At which pressure does the maximum zone-centre phonon frequency without LO shift of Ba2ZrTiO6 (Fm-3m) reach 803.1 cm⁻¹, within 3.0 cm⁻¹? I answer this with PBE calculations in VASP 6.6.1. The settings I can compute are limited to 0, 2.5, 5, 7.5 and 10 GPa.

I start at 5 GPa and obtain 784.8 cm⁻¹.

That is too low, and one run does not show which way to go, so I try 2.5 GPa. It gives 767.1 cm⁻¹.

Fitting a straight line to the last two runs, I expect the target near 7.6 GPa. The run at 7.5 GPa, the nearest option, gives 802.1 cm⁻¹.

This result lies within the tolerance of the target, and I stop after three runs.